**Search among crystals of space group R3m for a target effective electron mass**

Aim of this series: pick out, from 9 crystals of space group R3m, a crystal with an effective electron mass of 0.29 mₑ within 0.01 mₑ, calculating one candidate at a time with BLYP in SIESTA 5.4.2. The crystal structures had been relaxed with PBEsol before these calculations.

Known from previous calculations, the band gap of the candidates was as follows.

```
candidate    band gap (eV)
ScZnGaO4             2.614
AlB3P2N2             1.110
MgZnAlGa3O8          3.321
YSc3In3N7            0.886
Ti2NiPtGe2           0.853
YSc3Ga3N7            0.597
AlB4As4N             1.138
MgScGaO4             3.360
SiC                  2.263
```

For crystals of space group R3m, earlier results showed band gap and effective electron mass moving in opposite directions: where the band gap was larger, the effective electron mass was mostly smaller. The candidates were chosen accordingly.

A first calculation on YSc3In3N7 gave an effective electron mass of 0.50 mₑ.

Since the value was too high, the next candidate needed a larger band gap. AlB4As4N, at 1.138 eV, was run and gave 0.45 mₑ.

Linear estimate from the last two results: target at a band gap of about 1.944 eV. Closest remaining candidate was SiC (2.263 eV). Result: 0.37 mₑ.

Result too high. Moved to a larger band gap with MgZnAlGa3O8 (3.321 eV): 0.29 mₑ.

Its result lay within the tolerance, so this was the crystal looked for. The search ended after four runs.